Objective: one of 10 films with (11-20) faces with a surface energy of 2.846 J/m², to within 0.100 J/m². Method: MACE-MPA-0 in MACE 0.3.16, one candidate per run. For each candidate, the mean nearest-neighbour distance is available from earlier calculations and is given in the table below.

```
candidate	crystal structure	film	mean nearest-neighbour distance (Å)
Ti2CoCuSb2(11-20)	R3m	4.2 Å	2.448
Cd2AgAuSb2(11-20)	R3m	4.7 Å	2.761
CaCuSb(11-20)	P6_3/mmc	8.8 Å	2.722
TiTaWC3(11-20)	P3m1	7.7 Å	2.104
CrC(11-20)	WC type	6.7 Å	1.964
NbVN2(11-20)	P3m1	6.1 Å	1.884
ZnCdO2(11-20)	P3m1	10.1 Å	2.019
Zn2SeS(11-20)	R3m	4.0 Å	2.314
InP(11-20)	wurtzite	4.2 Å	2.496
Cs2PdC2(11-20)	P-3m1	11.5 Å	2.161
```

Candidates are ordered using a trend found earlier for films with (11-20) faces, in which a larger mean nearest-neighbour distance mostly goes with a lower surface energy.

1. Initial candidate: Cd2AgAuSb2(11-20), with 0.338 J/m².
2. The value falls short of the target. CrC(11-20), whose mean nearest-neighbour distance is smaller at 1.964 Å, is calculated next. It gives 2.876 J/m².

This crystal meets the criterion. The search ends after two runs.